The search covers 10 crystals that contain indium, of which one with a band gap of 1.5 eV, to within 0.1 eV, is required. Each candidate is calculated individually with HSE06 in VASP 6.6.1. The geometries were not optimised in this step, having previously been relaxed with r2SCAN. Known values of the mean atomic mass for all candidates are collected in the table below.

| candidate | mean atomic mass (u) |
|---|---|
| Al3In2As4P (Imm2) | 64.12 |
| In4Cu2AsPSe4 (C222) | 84.01 |
| Y3Sc2InN6 (P3m1) | 46.29 |
| GaIn4BN6 (Cm) | 51.99 |
| Sc2GaInN4 (Cmmm) | 41.31 |
| YSc4InN6 (C2/m) | 38.97 |
| YScIn2N4 (Cm) | 52.44 |
| Al4GaInN6 (Cm) | 31.38 |
| InTl7Te4 (P3m1) | 171.32 |
| In4SbAs3 (Cm) | 100.73 |

Among crystals that contain indium, a higher mean atomic mass has in earlier results mostly gone together with a smaller band gap. The search draws on this tendency.

The search begins with InTl7Te4, whose band gap is calculated to be 0.3 eV. To raise the result, the search moves to a lower mean atomic mass, selecting In4SbAs3 (100.73 u). The value obtained is 0.2 eV. With In4SbAs3, the result moves away from the target, in contrast to what the rule of thumb suggests. Since the mean atomic mass is clearly not decisive by itself, the search is continued. Being too low, this value points to a crystal with a lower mean atomic mass. Y3Sc2InN6, with 46.29 u, is calculated next and gives 1.4 eV. The result matches the target of 1.5 eV, so this crystal is the one sought.